Among crystals of space group R-3m that contain chlorine, a crystal with the wanted band gap

One candidate at a time, PBE calculations in Quantum ESPRESSO 7.5 give the band gap of 10 crystals of space group R-3m that contain chlorine, with the aim of reaching 3.2 eV within 0.1 eV. Earlier calculations provide the formation energy for every candidate, as listed in the table.

```
candidate  formation energy (eV/atom)
Ga2PCl                        -0.3118
In2PCl                        -0.3332
BaPbCl2F2                     -2.3114
Na2V3Cl8                      -1.3898
Sr2NCl                        -1.4636
Cd2AsCl                       -0.3575
Na2Ti3Cl8                     -1.5455
Na2HCl                        -0.9799
GePbCl4                       -0.9218
Li4AgCl5                      -1.5713
```

Since earlier results for crystals of space group R-3m that contain chlorine show that those with a higher formation energy mostly have a smaller band gap, the formation energy of each candidate offered a guide to where its band gap would lie.

1. The search starts with Cd2AsCl, which gives a band gap of 0.0 eV.
2. The result is too low. Turning to a lower formation energy, the next candidate is Li4AgCl5 (-1.5713 eV/atom), which gives 3.2 eV.

This matches the target of 3.2 eV, so the search stops with this crystal.